For PtGe2 (Pnnm), the biaxial strain in the (001) plane is sought at which the mean nearest-neighbour distance comes to 2.515 Å, with a tolerance of 0.003 Å. Each run is an r2SCAN calculation in VASP. Calculations are available only at -2, -1, 0, +1 and +2 %.

The first run, at 0 %, gives 2.506 Å. It is known that stretching a crystal usually moves its atoms apart. Given a result that is too low, the search continued with +2 %, which gave 2.538 Å. A straight line through the previous two results crosses the target at about +0.6 %. Taking the nearest available setting, +1 %, yields 2.521 Å. Between 0 % and +1 % no further setting is available, and neither of their results lies within the tolerance of the target value. The target, 2.515 Å, would be reached at about +0.6 % on a straight line between them. The closest result is that of +1 %, 2.521 Å.